**The thickness of a film with (110) faces at which Li2PtSb (F-43m) reaches a given mean nearest-neighbour distance**

This part of the data set asks at which thickness of a film with (110) faces the mean nearest-neighbour distance of Li2PtSb (F-43m) reaches 2.6704 Å, within 0.0040 Å. The answer comes from calculations with PBE in the unnamed plane-wave code. The data set contains runs for 4.5, 9, 13.5 and 18 Å, and for no other settings.

At 13.5 Å, the first calculation gives 2.6579 Å. This is too low. With one run it is not yet clear which way to go, so a second run is made at 4.5 Å. It gives 2.5936 Å. Since the result moved away from the target, a run is made at 18 Å instead. It gives 2.6693 Å. That lies close enough to the target of 2.6704 Å, so no further runs are needed.